The aim is to set the pressure so that SnO2 (rutile) reaches a minimum direct gap of 1.266 eV, to within 0.030 eV. Calculations with PBEsol in VASP 6.6.1 are used for this. Calculations can be run at 0, 4, 8 and 12 GPa, and at no other setting.

A first calculation at 4 GPa gives 1.085 eV. That is too low. One run cannot show which way to go, so we try a second setting, at 8 GPa. It gives 1.285 eV. The target is met, so the search finishes. An interpolation between the runs puts the exact value of 1.266 eV at roughly 7.62 GPa.